### Finding the strain along [110] under uniaxial stress that gives AgAuSn (I4/mmm) a chosen mean nearest-neighbour distance

Using PBEsol in the unnamed plane-wave code, we search for the strain along [110] under uniaxial stress at which the mean nearest-neighbour distance of AgAuSn (I4/mmm) comes to 2.7655 Å, allowing a deviation of 0.0010 Å. The setting must come from the list -3, -1.5, 0, +1.5 and +3 %, as these are the only values at which a run is possible.

A first calculation at 0 % returns 2.7691 Å. The value exceeds the target, and one point alone gives no direction. We therefore run at -1.5 % and find 2.7846 Å.

The last run lies further from the target than the one before, so we cross to +3 %. It returns 2.7586 Å. From a linear estimate through the last two points, the target lies at about +1.8 %. At +1.5 %, the closest available setting, the calculation gives 2.7648 Å. This lies within the tolerance, and the search ends after four runs.